## Finding the biaxial strain in the (10-10) plane that gives AlGa2SbAs2 (P3m1) a target mean nearest-neighbour distance

To find the biaxial strain in the (10-10) plane that brings the mean nearest-neighbour distance of AlGa2SbAs2 (P3m1) to 2.5049 Å (within 0.0010 Å), I ran a series of PBEsol calculations in GPAW 26.7.0. Runs are only possible at 0, +1, +2 and +3 %, so I'll stick to those.

I started at +2 % and got 2.5145 Å. At this point the value is too high. Since stretching a crystal usually moves its atoms apart, I moved to 0 %, which gave 2.4924 Å. Fitting a straight line to the last two points puts the target near +1.1 %, so I ran the closest available setting, +1 %, and got 2.5048 Å. This is close enough to 2.5049 Å, so no further runs were needed.